Selection among crystals of space group P-4m2 that contain nitrogen by formation energy

Among 8 crystals of space group P-4m2 that contain nitrogen, a crystal is sought whose formation energy is -0.39 eV/atom ± 0.04 eV/atom. Candidates are calculated one by one with r2SCAN in the unnamed plane-wave code. Values of mean atomic mass, already known for all candidates, are as follows.

```
candidate,mean atomic mass (u)
Ga2PN,46
In2SbN,91
TlCuSnN2,83
In2PN,69
B2PN,17
Al2GaInN4,37
MnTlCuN2,70
Al2PN,25
```

In earlier results for crystals of space group P-4m2 that contain nitrogen, the formation energy mostly rises with the mean atomic mass: a higher mean atomic mass goes with a higher formation energy. The candidates are chosen accordingly.

The first candidate is In2SbN, with a formation energy of 0.19 eV/atom. The value is above the target, which calls for a lower mean atomic mass. In2PN, at 69 u, gives -0.07 eV/atom. From a straight line through the two latest results, the mean atomic mass sought is about 42 u, so Ga2PN, whose mean atomic mass of 46 u is nearest among those remaining, is calculated next. It gives -0.33 eV/atom. A linear estimate gives about 41 u for the mean atomic mass required. Among the candidates not yet calculated, Al2GaInN4 is closest at 37 u. Its result is -0.95 eV/atom. The closest result, -0.33 eV/atom, belongs to Ga2PN. According to the results and the rule that guided the search, the wanted crystal should have a mean atomic mass of at least 37 u and at most 46 u. Since no untried candidate lies in this range, the search ends here, after four runs.